We look for a Young's modulus of 182.25 GPa, within 6.00 GPa, among 13 crystals of space group Pm-3. Each candidate gets its own PBEsol calculation in VASP 6.6.1. We start from earlier calculations of the mean nearest-neighbour distance. The table gives it for every candidate.

```
candidate	mean nearest-neighbour distance (Å)
Ta7Ir	2.645
Ta6SiGe	2.605
Mo6SiGe	2.503
Nb6IrSn	2.608
Nb6SnSb	2.680
V6PdPt	2.439
IrW7	2.575
AlPtMo6	2.510
Nb6SiPb	2.587
Nb6CoRh	2.591
Cr6InSi	2.202
IrMo7	2.557
Nb6AlIr	2.607
```

Among crystals of space group Pm-3, those with a larger mean nearest-neighbour distance mostly have a lower Young's modulus. We use this trend to choose the next candidate.

The search begins with IrW7. The result is 396.47 GPa. Since the result is too high, the next choice is Nb6SnSb, with a larger mean nearest-neighbour distance of 2.680 Å. The calculation gives 182.26 GPa. This crystal is the one we were looking for. The search ends after two runs.